The shear strain between [001] and [010] is varied for MoAs2 (C2/m). The aim is a mean nearest-neighbour distance of 2.5389 Å, with a tolerance of 0.0008 Å. VASP computes each run with r2SCAN. The search is limited to the settings 0, +1.8, +3.6 and +5.4 %.

At 0 %, the first run yields 2.5447 Å.

An extreme setting was tried first. The value there is too high. Only one direction is left open. Setting +3.6 % is run next. It yields 2.5372 Å.

The runs at 0 % and +3.6 % lie on either side of the target. A run at +1.8 %, between them, follows. It returns 2.5413 Å.

The target 2.5389 Å lies between the results for +1.8 % and +3.6 %. No setting exists between these two. Neither result is within the tolerance. The best available is +3.6 %, giving 2.5372 Å. A line through both results meets the target at roughly +2.9 %.